We seek, among 8 crystals of three elements, one with a net spin moment per atom of 0.12 μB (tolerance 0.01 μB). Candidates are calculated one by one with WC in SIESTA. All structures were first relaxed using PBE+D3(BJ). The following table lists the density of states near the Fermi level for each candidate, taken from earlier calculations.

```json
[
  {"candidate": "VPtTe4 (P2/m)", "DOS within 0.2 eV of the Fermi level (states/eV per atom)": 0.636},
  {"candidate": "VPtS4 (P2/m)", "DOS within 0.2 eV of the Fermi level (states/eV per atom)": 0.431},
  {"candidate": "VSnS4 (P-6m2)", "DOS within 0.2 eV of the Fermi level (states/eV per atom)": 0.503},
  {"candidate": "CoNiO4 (R-3m)", "DOS within 0.2 eV of the Fermi level (states/eV per atom)": 0.400},
  {"candidate": "VPtSe4 (P2/m)", "DOS within 0.2 eV of the Fermi level (states/eV per atom)": 0.529},
  {"candidate": "VWS4 (P-6m2)", "DOS within 0.2 eV of the Fermi level (states/eV per atom)": 0.380},
  {"candidate": "HfVS4 (P-6m2)", "DOS within 0.2 eV of the Fermi level (states/eV per atom)": 0.337},
  {"candidate": "VMoS4 (P-6m2)", "DOS within 0.2 eV of the Fermi level (states/eV per atom)": 0.391}
]
```

For crystals of three elements, earlier results show the net spin moment per atom is mostly larger where the density of states near the Fermi level is higher. That points the way.

Candidate 1 is VPtSe4, with a net spin moment per atom of 0.21 μB. Above target, so the next candidate has a lower density of states near the Fermi level. This is CoNiO4, at 0.400 states/eV per atom, giving 0.16 μB. The result is too high, so a crystal with a lower density of states near the Fermi level comes next: HfVS4, with a density of states near the Fermi level of 0.337 states/eV per atom. It gives 0.12 μB. That is close enough to the target, so this crystal is the answer.